To locate the share of Sn replaced by Si that brings the lattice parameter c of GeSn (Pmma) to 6.0776 Å (tolerance 0.0400 Å), we carried out a series of r2SCAN calculations with the unnamed plane-wave code. Calculations are available only at the following settings: 0, 25, 50, 75 and 100 %.

The first run, at 25 %, gives 5.9934 Å. This is too low, and since the direction of change is not yet known, a second run was made at 0 %. It gives 6.1771 Å. The search ends without a setting that meets the tolerance. The target of 6.0776 Å falls between the results obtained at 0 % and 25 %, which are adjacent among the available settings. The nearest value, 5.9934 Å, belongs to 25 %. A straight line between the two results would reach the target at about 14 %.